## The mean nearest-neighbour distance of Al4SbAs3 (P-43m) as a function of biaxial strain in the (001) plane

At what biaxial strain in the (001) plane would the mean nearest-neighbour distance of Al4SbAs3 (P-43m) reach 2.493 Å, within 0.001 Å? Calculations with PBEsol in VASP were used to find out. Only a fixed set of settings was available for the simulations: -0.75, 0, +0.75 and +1.5 %.

The first run, at 0 %, gave 2.499 Å. With the current value too high, the search drew on a basic fact: stretching a crystal usually moves its atoms apart. Following it, the next run was made at −0.75 % and gave 2.493 Å. This result fell within the tolerance, so no further runs were needed. In all, the search took two runs.